Using r2SCAN+D3(BJ)-ATM in the unnamed code, we calculate the refractive index of 13 crystals of three elements one by one until we find a refractive index of 2.92 within 0.04. Previous calculations have already given the minimum direct gap of all candidates, summarised below.

<table>
<tr><th>candidate</th><th>minimum direct gap (eV)</th></tr>
<tr><td>HfTiO4 (I4_1md)</td><td>2.941</td></tr>
<tr><td>AlCuSe2 (P6_3/mmc)</td><td>1.528</td></tr>
<tr><td>MgSiAs2 (I-42d)</td><td>1.492</td></tr>
<tr><td>CsTaO3 (cubic perovskite)</td><td>2.271</td></tr>
<tr><td>Zn3CdS4 (P-43m)</td><td>2.341</td></tr>
<tr><td>Zr3Ge3N8 (Imm2)</td><td>1.587</td></tr>
<tr><td>MgGeO3 (Cmcm)</td><td>3.762</td></tr>
<tr><td>MgZnO2 (R3m)</td><td>2.236</td></tr>
<tr><td>Al2AsP (Pmn2_1)</td><td>1.726</td></tr>
<tr><td>TiSnO4 (I-4m2)</td><td>3.149</td></tr>
<tr><td>Li4AsH (I4_1/a)</td><td>1.759</td></tr>
<tr><td>CsMgF3 (cubic perovskite)</td><td>8.059</td></tr>
<tr><td>SrTiO3 (P4mm)</td><td>2.706</td></tr>
</table>

Among crystals of three elements, a larger minimum direct gap has so far mostly gone with a lower refractive index. This guides the choice of the next candidate.

1. Our first candidate, Zn3CdS4, gives 2.34.
2. With the value too low, the next choice is AlCuSe2, which has a smaller minimum direct gap of 1.528 eV and gives 2.63.
3. As the value falls short of the target, the next candidate is chosen with a smaller minimum direct gap. This is MgSiAs2 (1.492 eV), which yields 2.94.

This crystal matches the target of 2.92, and the search ends after three runs.